Among 9 crystals that contain tellurium, we search for one with a band gap of 0.360 eV within 0.040 eV. Candidates are computed one by one using optB88-vdW in SIESTA 5.4.2. Geometry relaxation had been carried out with r2SCAN before these calculations. Below, the candidates are listed with their known mean atomic mass.

```json
[
  {"candidate": "Cs2Te3", "structure": "Cmc2_1", "mean atomic mass (u)": 129.72},
  {"candidate": "Mg2Cd2HgTeSe4", "structure": "C2", "mean atomic mass (u)": 91.75},
  {"candidate": "Zn3TeSeS", "structure": "Imm2", "mean atomic mass (u)": 72.46},
  {"candidate": "Ga2TeSeS", "structure": "Cc", "mean atomic mass (u)": 75.62},
  {"candidate": "MgSnPb2Te4", "structure": "P2/m", "mean atomic mass (u)": 133.48},
  {"candidate": "Cd2TeS", "structure": "Cm", "mean atomic mass (u)": 96.12},
  {"candidate": "Ge2Sb2Te5", "structure": "Cm", "mean atomic mass (u)": 114.09},
  {"candidate": "ZnCd5Te6", "structure": "P3m1", "mean atomic mass (u)": 116.09},
  {"candidate": "Cd3TeSeS", "structure": "Imm2", "mean atomic mass (u)": 95.98}
]
```

For crystals that contain tellurium, earlier results show that a higher mean atomic mass mostly goes with a smaller band gap. This trend guides the choice of the next candidate.

For Mg2Cd2HgTeSe4, the first candidate, the calculated band gap is 1.046 eV.

Next is ZnCd5Te6, whose mean atomic mass of 116.09 u is higher. Its result is 0.614 eV.

From a straight line through the two latest points, the target lies near a mean atomic mass of 130.40 u. We calculate Cs2Te3, at 129.72 u, and obtain 0.534 eV.

A higher mean atomic mass is needed, and MgSnPb2Te4 (133.48 u) is calculated next, returning 0.154 eV.

Combining the completed calculations with the search criterion places the mean atomic mass of the sought crystal between 129.72 u and 133.48 u. None of the untested candidates lies within this window. Among the crystals computed so far, Cs2Te3 came closest, with 0.534 eV.